Finding which of the 12 crystals of three elements has a maximum zone-centre phonon frequency without LO shift of 167.8 cm⁻¹, within 10.0 cm⁻¹, meant calculating the candidates one after the other, which I did with PET-OMat-S in UPET.

The mean atomic mass, which did not need calculating, is given for each candidate in the table below.

| candidate | structure | mean atomic mass (u) |
|---|---|---|
| FeCoNi2 | F-43m | 58.0 |
| Mg2CdSn | F-43m | 69.9 |
| Mg3InC | Pm-3m | 39.9 |
| LaScSb4 | Amm2 | 111.8 |
| ScInN2 | Pmmn | 46.9 |
| Nb3W2Mo2 | Fmm2 | 119.8 |
| CoAgSn | I4/mmm | 95.2 |
| Al10CuMo | R-3 | 35.8 |
| Sc3SnB | Pm-3m | 52.9 |
| Al6GaSb7 | I-4m2 | 77.4 |
| NaSmS2 | P4/mmm | 59.4 |
| Zn4TeS3 | P3m1 | 60.7 |

For crystals of three elements, earlier results show the mean atomic mass and maximum zone-centre phonon frequency without LO shift mostly move in opposite directions: where the mean atomic mass is higher, the maximum zone-centre phonon frequency without LO shift is mostly lower. That guided the choice. I started with Mg3InC, whose maximum zone-centre phonon frequency without LO shift came out at 485.7 cm⁻¹. This was too high, which called for a higher mean atomic mass. I chose LaScSb4 at 111.8 u, and the result was 163.8 cm⁻¹. That makes this crystal the one being looked for, and the search stops here.